Finding the biaxial strain in the (11-20) plane that gives Cd2TeSe (P3m1) a specified density

The task is to find the biaxial strain in the (11-20) plane at which the density of Cd2TeSe (P3m1) reaches 5.90 g/cm³, within 0.01 g/cm³. This is answered by calculations with Stillinger-Weber in LAMMPS 22 Jul 2025. Calculations can be carried out only at the following settings: -1.5, -1, -0.5 and 0 %.

The first run, at 0 %, gives 5.83 g/cm³. The current value is too low. It is known that stretching a crystal usually lowers its density, so the search continues with -0.5 %, which yields 5.86 g/cm³. Taking the last two runs and assuming a straight line, the target is expected near -1.17 %. The nearest possible setting is -1 %, and it gives 5.90 g/cm³. This lies within the tolerance of the target value, and no further runs are needed.